## Crystals that contain nitrogen: locating a crystal with a chosen mean nearest-neighbour distance

We look among 16 crystals that contain nitrogen for one with a mean nearest-neighbour distance of 2.0257 Å, within 0.0300 Å. The mean nearest-neighbour distance is calculated for one candidate at a time, with SevenNet-0+D3(BJ) in SevenNet 0.13.0. The table lists the mean atomic mass of each candidate, which is already known.

| candidate | mean atomic mass (u) |
|---|---|
| SiGeN2O (P2_1) | 28.9 |
| GaAl3N4 (C2/m) | 25.8 |
| AgAsNF (R3m) | 53.9 |
| YAl3N4 (C2/m) | 28.2 |
| AlIn2N3 (P3m1) | 49.8 |
| Ti3InN (Pm-3m) | 54.5 |
| SiGeN2O (Cm) | 28.9 |
| TiSiN2O (Cm) | 24.0 |
| MgSiN2 (I-42d) | 20.1 |
| Si3GeN4O2 (P1) | 24.5 |
| YScAlN3 (P3m1) | 33.8 |
| HfSi2N4 (Cc) | 41.5 |
| CuSnH12N2O6 (P-1) | 14.5 |
| AlB5AsN5 (Cm) | 18.8 |
| Mg4SiGe2SnN8 (P1) | 31.3 |
| Y2InN3 (Immm) | 55.8 |

This trend holds for crystals that contain nitrogen in earlier results: a higher mean atomic mass mostly means a larger mean nearest-neighbour distance. It guides the next choice.

1. A first calculation, for AgAsNF, gives 2.1950 Å.
2. This is too high, so a crystal with a lower mean atomic mass is next: AlIn2N3, with 49.8 u. It gives 2.0296 Å.

It meets the target within the tolerance. The search ends after two runs.